At which pressure does the c-axis lattice thermal conductivity at 300 K of SrZn2P2 (P-3m1) reach 14.1 W/(m K), within 0.3 W/(m K)? PET-MAD-S 1.6 calculations in UPET answer this. Calculations are available only at the following settings: 0, 3, 6 and 12 GPa.

A first run is made at 0 GPa. It gives 7.5 W/(m K).

A value that is too low at an extreme setting leaves one direction open. The search moves to 3 GPa, which gives 9.8 W/(m K).

Drawing a straight line through the last two results puts the target near 8.6 GPa. At 6 GPa, the nearest setting, the value is 11.5 W/(m K).

A linear estimate from the last two runs points to about 10.6 GPa. The closest setting available is 12 GPa, which gives 13.9 W/(m K).

The target of 14.1 W/(m K) is thus met within the tolerance, and the search stops here.